To find the biaxial strain in the (001) plane at which the minimum direct gap of ZrTiO4 (Cm) comes to 2.672 eV, give or take 0.010 eV, I did a series of PBEsol runs in Quantum ESPRESSO. Runs are possible at 0, +1, +2 and +3 % and at no other settings.

I started at 0 %, which gives 2.966 eV.
The next run uses +2 % and gives 2.805 eV. I chose it because the first run, made at the extreme setting, gave a result that was too high, so only settings on one side were left.
Drawing a straight line through the last two results puts the target near +3.7 %. So next is +3 %, giving 2.667 eV.
The target of 2.672 eV is met within the tolerance, and the search stops.